## H7C11N (P2_1/c): volume per atom against pressure

Target: a volume per atom of 8.36 Å³ for H7C11N (P2_1/c), within 0.07 Å³. The pressure is varied in HSE06+D3 runs with VASP. Calculations can be done at 0, 1, 2 and 4 GPa and at no other settings.

First run at 0 GPa: 9.29 Å³. Pressure lowers the volume per atom. With the current value too high, the next setting is 1 GPa, which yields 8.75 Å³.

A straight line through the two latest runs hits the target at about 1.7 GPa. At 2 GPa, the nearest available setting, the result is 8.39 Å³. With this result inside the tolerance, the search is complete.

The runs described above are listed below in the order they were made.

| pressure (GPa) | volume per atom (Å³) |
|---|---|
| 0 | 9.29 |
| 1 | 8.75 |
| 2 | 8.39 |